### Searching crystals of two elements for a chosen maximum zone-centre phonon frequency without LO shift

This page tracks a search among 11 crystals of two elements. The goal is a maximum zone-centre phonon frequency without LO shift of 293.96 cm⁻¹, give or take 20.00 cm⁻¹. Candidates are calculated one by one with PET-OMat-S in UPET 0.3.1. The table below gives the known mean atomic mass of each candidate.

<table>
<tr><th>candidate</th><th>mean atomic mass (u)</th></tr>
<tr><td>CoCu4 (R-3m)</td><td>63</td></tr>
<tr><td>MnCo6 (P-3m1)</td><td>58</td></tr>
<tr><td>NbW6 (C2/m)</td><td>171</td></tr>
<tr><td>OsO3 (ReO3 type)</td><td>60</td></tr>
<tr><td>CsCl (CsCl type)</td><td>84</td></tr>
<tr><td>CoSi (Pmmn)</td><td>44</td></tr>
<tr><td>Be12Ni (I4/mmm)</td><td>13</td></tr>
<tr><td>CuRh (Cmmm)</td><td>83</td></tr>
<tr><td>Fe3Si (Cu3Au type)</td><td>49</td></tr>
<tr><td>MoP2 (Cmc2_1)</td><td>53</td></tr>
<tr><td>CuAg3 (I4/mmm)</td><td>97</td></tr>
</table>

The choice is guided by earlier results for crystals of two elements. They show that a higher mean atomic mass mostly comes with a lower maximum zone-centre phonon frequency without LO shift. The first candidate is MoP2. Its maximum zone-centre phonon frequency without LO shift comes out as 498.80 cm⁻¹. Above target. The next choice is CsCl, with a higher mean atomic mass of 84 u. Its result is 73.89 cm⁻¹. A straight line through the last two points hits the target near a mean atomic mass of 68 u. The best remaining match is CoCu4, at 63 u. Its result is 257.28 cm⁻¹. The value falls short. MnCo6 has a lower mean atomic mass, namely 58 u. We calculate it and get 273.72 cm⁻¹. After four runs, the search ends without a match. The results point to a mean atomic mass between 53 u and 58 u for the wanted crystal. No candidate left to try has a mean atomic mass in that window. The nearest value came from MnCo6, with 273.72 cm⁻¹.